# Search for a target bulk modulus among crystals that contain calcium

Which of 9 crystals that contain calcium has a bulk modulus of 149 GPa, to within 5 GPa? The bulk modulus is obtained candidate by candidate from SevenNet-0 calculations in SevenNet.

Earlier calculations give the mean nearest-neighbour distance of each candidate, as listed in the following table.

```
candidate                  mean nearest-neighbour distance (Å)
CaInAsSe (R3m)                                           2.740
SrCaCo8Sn4 (I422)                                        2.555
BaCaLi2Zn2 (Amm2)                                        2.995
CaSnO3 (cubic perovskite)                                2.202
Ca3SeO2 (P-3m1)                                          2.564
Ba4CaO5 (I4/mmm)                                         2.563
Ca8BiSb3O2 (Amm2)                                        2.704
Ca2IrSnO6 (P4/mmm)                                       2.162
Ca2ZnO3 (P-6m2)                                          2.231
```

The choice of candidates rests on a trend seen in earlier results for crystals that contain calcium, where a larger mean nearest-neighbour distance mostly comes with a lower bulk modulus.

Calculated first, SrCaCo8Sn4 has a bulk modulus of 82 GPa.

A result below the target calls for a crystal with a smaller mean nearest-neighbour distance. The next candidate, Ca2IrSnO6 (2.162 Å), gives 156 GPa.

A straight line through the last two results places the target at a mean nearest-neighbour distance of about 2.199 Å. Of the remaining candidates, CaSnO3 comes closest (2.202 Å) and gives 151 GPa.

With its result inside the tolerance, this crystal is the one sought, and no further candidates are examined.